Which of 14 crystals that contain tin has a shear modulus of 109.71 GPa, within 4.00 GPa? The shear modulus is calculated for one candidate at a time with HSE06 in the unnamed plane-wave code. The formation energy of each candidate is known from previous calculations:

| candidate | formation energy (eV/atom) |
|---|---|
| AuSn (NiAs type) | -0.14 |
| ZnCdSn2O6 (R3) | -1.50 |
| SiGe4SnN8 (Pm) | -0.13 |
| ZnSnO3 (R3c) | -1.58 |
| Zn2Sn (antifluorite) | 0.13 |
| Zn2SiSnO6 (R3) | -1.85 |
| IrSn (P6/mmm) | -0.30 |
| HfVSn2O8 (Immm) | -2.35 |
| NiCuPd4Sn2 (Pmmm) | -0.49 |
| Ti6AlSnC2 (Fm-3m) | -0.68 |
| Co2IrSn3 (Cmmm) | -0.02 |
| CoIr2Sn3 (Cmmm) | -0.18 |
| NiAu2Sn (P4/mmm) | 0.00 |
| NiPt2Sn (P4/mmm) | -0.46 |

The choice follows a trend seen in earlier results for crystals that contain tin: where the formation energy is higher, the shear modulus is mostly lower.

Starting with SiGe4SnN8 gives a shear modulus of 78.58 GPa. The value is below the target, so Ti6AlSnC2 comes next. Its formation energy, -0.68 eV/atom, is lower, and its result is 88.35 GPa. A straight line through the last two results puts the target at a formation energy of about -1.88 eV/atom. Of the remaining candidates, Zn2SiSnO6 comes nearest, with -1.85 eV/atom. It gives 112.16 GPa. The target value 109.71 GPa is met by this crystal, and the search stops.